# Finding the biaxial strain in the (001) plane that gives LaNi2As2 (P4/nmm) a target density

This brief looks for the biaxial strain in the (001) plane at which LaNi2As2 (P4/nmm) has a density of 7.908 g/cm³, to within 0.010 g/cm³. The calculations use PET-OMat-S and are run with UPET 0.3.1. For reference, the available settings are -3.6, -2.4, -1.2 and 0 %, and no others.

The search starts at 0 %, with a result of 7.830 g/cm³. The current value is too low. From physics, stretching a crystal usually lowers its density, so the search steps to -1.2 %. This gives 7.915 g/cm³. The result meets the target within the tolerance, which ends the search after two runs.